## Target minimum direct gap of YV2BiO8 (I-4m2): scan over biaxial strain in the (110) plane

We searched for the biaxial strain in the (110) plane that brought the minimum direct gap of YV2BiO8 (I-4m2) to 2.90 eV, within 0.01 eV, using PBEsol calculations in GPAW with local orbitals. Runs were limited to -3, -1.5, 0, +1.5 and +3 %, and the answer was sought among these settings only.

At 0 %, the first calculation gave 2.92 eV.

The value was above the target. Since a single run gave no direction, we tried −1.5 % next, which gave 2.95 eV.

The last two runs, joined by a straight line, pointed to about +1.0 %. The next run was therefore made at +1.5 %, the nearest available setting, and gave 2.90 eV.

This was within the tolerance, and the search ended there.